This search aimed to find the share of Hf replaced by Zr that brings the lattice parameter a of HfInN2 (P4/nmm) to 3.2226 Å, within 0.0010 Å. All runs used PET-MAD-S 1.6 in UPET. The possible settings were 0, 25, 50, 75 and 100 %, and runs were restricted to these.

Starting at 75 %, we obtained 3.2272 Å.

Too high. With only one point the direction was unclear, so we ran a second calculation at 100 %, which gave 3.2326 Å.

Drawing a straight line through the last two results put the target near 54 %. The closest setting we could use was 50 %. It gave 3.2222 Å.

With that, the target was met and the search was closed.